**Finding the pressure that gives Cu3SeO2 (P-6m2) a chosen density**

We seek the pressure at which Cu3SeO2 (P-6m2) has a density of 6.366 g/cm³, to within 0.020 g/cm³, and we use PBEsol in GPAW to find it. Our calculations admit no settings other than 0, 2.5, 5 and 7.5 GPa.

The first run, at 0 GPa, gives 6.222 g/cm³.

The value so far is too low. Since pressure raises the density, the next run moves to 2.5 GPa, which gives 6.358 g/cm³.

The result is close enough to the target of 6.366 g/cm³, so no further run is needed.